The question is at which share of O replaced by H the lattice parameter b of BaTiO3 (Amm2) reaches 5.6235 Å, within 0.0020 Å. Calculations with PBEsol in VASP 6.6.1 answer it. Calculations are available only at 0, 5.56, 8.33 and 16.67 %.

The first setting tried is 0 %. The calculation gives 5.6838 Å. With the starting setting at the edge of what is available and its result above the target, the search can only proceed in one direction. It moves to 5.56 %, where the calculation returns 5.6278 Å. The change was in the right direction. It was too small. A run further on, at 8.33 %, gives 5.6235 Å. That meets the target of 5.6235 Å. No further runs are needed.